Search over pressure for Rh (fcc). Target mean nearest-neighbour distance: 2.647 Å within 0.001 Å. Each run is a PBEsol calculation in ABINIT. The choice is limited to 0, 2.5, 5, 7.5 and 10 GPa. Runs at other settings are not possible.

The first run is at 2.5 GPa. It gives 2.667 Å. The value so far is too high. It is known that pressure usually brings the atoms closer together. So the next setting is 7.5 GPa. It gives 2.653 Å. By a straight line through the last two results, the target lies near 9.6 GPa. 10 GPa is the closest setting available. It yields 2.647 Å. This is within the tolerance. The search ends here.

All runs are listed below in the order they were made.

```
pressure (GPa)  mean nearest-neighbour distance (Å)
2.5                                           2.667
7.5                                           2.653
10                                            2.647
```